**Finding a wanted band gap among crystals that contain germanium**

Question: which of 14 crystals that contain germanium has a band gap of 4.765 eV, within 0.200 eV? The band gap is calculated with G0W0@PBE in VASP, one candidate at a time. Relaxation of the structures was done earlier with PBEsol, not with the method used here.

The table gives the known mean atomic mass for every candidate.

```
candidate            mean atomic mass (u)
Si2GeSnO8 (P-1)                     31.29
Si3Ge (Imm2)                        39.22
TiGeO4 (F-43m)                      30.75
Si7Ge (I-42m)                       33.65
SiGe3 (Pmn2_1)                      61.49
Ti4Ni4Si3Ge (P-43m)                 48.59
GeO2 (I-42d)                        34.88
TiGeSn2O8 (P-1)                     40.49
CsGeI2Br (P4/mmm)                  107.85
HfTi2GeO8 (Pmm2)                    39.57
ZrHfSiGeO8 (Pm)                     41.54
Ge2SnO6 (C2)                        40.00
Si3GeO8 (Immm)                      23.74
SiGe2SnO8 (Pm)                      35.00
```

For crystals that contain germanium, earlier results suggest that the band gap is mostly smaller where the mean atomic mass is higher, so the choice follows the mean atomic mass. Starting with TiGeO4, the calculated band gap is 6.978 eV. The result is too high. Next comes Ti4Ni4Si3Ge, whose mean atomic mass is higher (48.59 u). It gives 1.061 eV. Linear estimate: a mean atomic mass of about 37.42 u. Nearest remaining candidate Si3Ge (39.22 u), result 0.815 eV. Moving away from the target, Si3Ge shows that mean atomic mass is not the only factor. The search goes on. To go up, the next choice is Si2GeSnO8, whose mean atomic mass of 31.29 u is lower. It gives 4.690 eV. With this result the search has found its crystal, after four runs.